Among 12 crystals of space group P-42m, a crystal with a band gap of 2.041 eV, within 0.100 eV, is sought. Candidates are calculated one after another with LDA, using CP2K 2026.2. The crystal structures had been relaxed with PBEsol beforehand.

The table below gives the known mean atomic mass of every candidate.

| candidate | mean atomic mass (u) |
|---|---|
| AlGa6InN8 | 42.01 |
| AlGa2SbN4 | 43.03 |
| YAl2GaN4 | 33.58 |
| Al2GaSbN4 | 37.68 |
| ScAl2BN4 | 20.72 |
| Y6AlInN8 | 49.21 |
| ScAl2GaN4 | 28.08 |
| Co8GeN | 55.81 |
| YAlGa2N4 | 38.92 |
| AlGa2AsN4 | 37.17 |
| LaScAl4Bi2O12 | 45.09 |
| ScAlGa2N4 | 33.43 |

In earlier results for crystals of space group P-42m, the mean atomic masses and band gaps mostly move in opposite directions: a higher mean atomic mass goes with a smaller band gap. The search draws on this.

The first crystal taken up is ScAlGa2N4, and its band gap is found to be 2.547 eV. Since the value exceeds the target, the next candidate should have a higher mean atomic mass. The calculation for Al2GaSbN4, whose mean atomic mass is 37.68 u, gives 0.000 eV. A straight line through the last two results puts the target at a mean atomic mass of about 34.27 u. Of the remaining candidates, YAl2GaN4 comes closest (33.58 u), and it gives 1.896 eV. No remaining candidate has a mean atomic mass in the range indicated by the search, from 33.43 u to 33.58 u, and the search is therefore closed. That range follows from the results so far together with the rule applied throughout. Of the crystals computed, YAl2GaN4 came closest, with 1.896 eV.